Which of 8 cerium-doped crystals has a maximum gap near the Fermi level of 7.66 eV, within 0.09 eV? We calculate the maximum gap near the Fermi level one candidate at a time with r2SCAN in the unnamed code.

For each candidate, the distance to the site's neighbours from earlier calculations is as follows.

| candidate | crystal structure | defect | mean distance to neighbours (Å) |
|---|---|---|---|
| Al2O3 | Pbcn | Ce-doped, cell of 40 atoms | 2.292 |
| HfO2 | P2_1/c | Ce-doped, cell of 24 atoms | 2.271 |
| Y2O3 | Ia-3 | Ce-doped, cell of 40 atoms | 2.377 |
| TiO2 | P4_2/mnm | Ce-doped, cell of 24 atoms | 2.208 |
| SrTiO3 | cubic perovskite | Ce-doped, cell of 40 atoms | 2.126 |
| CaF2 | fluorite | Ce-doped, cell of 24 atoms | 2.483 |
| Ta2O5 | C2/c | Ce-doped, cell of 42 atoms | 2.235 |
| ZrO2 | P2_1/c | Ce-doped, cell of 24 atoms | 2.275 |

In earlier results for cerium-doped crystals, the ones whose distance to the site's neighbours is larger mostly have a maximum gap near the Fermi level that is larger, so the distance to the site's neighbours is a useful guide here.

We start with Ce-doped TiO2, which gives a maximum gap near the Fermi level of 2.08 eV. Below the target. Ce-doped Y2O3 has a larger distance to the site's neighbours, 2.377 Å, and gives 3.79 eV. That is too low, so a crystal with a larger distance to the site's neighbours is next: Ce-doped CaF2, whose distance to the site's neighbours is 2.483 Å. It gives 7.69 eV. This crystal meets the requirement, which finishes the search after three runs.